**Screening of crystals of three elements for effective hole mass**

Which of 10 crystals of three elements has an effective hole mass of 1.398 mₑ, to within 0.050 mₑ? To answer this, the effective hole mass is calculated for individual candidates in turn, using LDA in GPAW. The crystal structures used here had previously been relaxed with r2SCAN.

Values of the minimum direct gap from earlier calculations are available for all candidates and are tabulated below.

```
candidate     structure  minimum direct gap (eV)
Hf3Si5C8            P-4                     0.43
VCoSi      half-Heusler                     0.97
Al6As5P              Pm                     1.33
Si5GeN8              Cc                     4.32
ZrSi5C6            P3m1                     0.96
TaTl3O4           I-43m                     2.72
SnSiO4          P-42_1m                     2.07
CsClO3              R3m                     5.21
Ga3AsP2            Imm2                     1.18
Al2TeS2          I4_1md                     2.75
```

The selection relies on a trend seen in earlier results for crystals of three elements: those with a larger minimum direct gap mostly have a larger effective hole mass.

Starting with VCoSi, the calculation yields an effective hole mass of 0.662 mₑ. The result lies below the target, so TaTl3O4 is taken next because of its larger minimum direct gap of 2.72 eV. It gives 1.426 mₑ. The crystal sought has thus been found after two runs.